**Selecting from crystals that contain magnesium by their Debye temperatures**

Calculations with PET-MAD-S 1.6, carried out in UPET 0.3.1 for one candidate after another, are used to find which of 10 crystals that contain magnesium has a Debye temperature of 245.8 K within 10.0 K.

The following table gives the mean atomic mass, known already, for all candidates.

| candidate | mean atomic mass (u) |
|---|---|
| Mg8Si3Ge (Pm-3m) | 29.28 |
| MgZn6HgS8 (P3m1) | 54.60 |
| Mg3Zn5Te8 (Pm) | 88.79 |
| Mg3CdTeSeS2 (Pmm2) | 57.00 |
| MgCuSe2 (P3m1) | 61.45 |
| Mg5Te3Se2 (R3m) | 66.23 |
| MgAgP (P4/nmm) | 54.38 |
| MgS (rock salt) | 28.18 |
| MgRu6As2P2 (Amm2) | 76.59 |
| MgCu5Se3S3 (P3m1) | 56.26 |

Previous results for crystals that contain magnesium indicate that a higher mean atomic mass mostly comes with a lower Debye temperature. Candidates are chosen with this in mind. The search starts with MgCuSe2. Its Debye temperature is 215.0 K. This is too low, so a crystal with a lower mean atomic mass comes next: Mg3CdTeSeS2, with 57.00 u. It gives 252.5 K. This crystal is the one sought, and the search ends after two runs.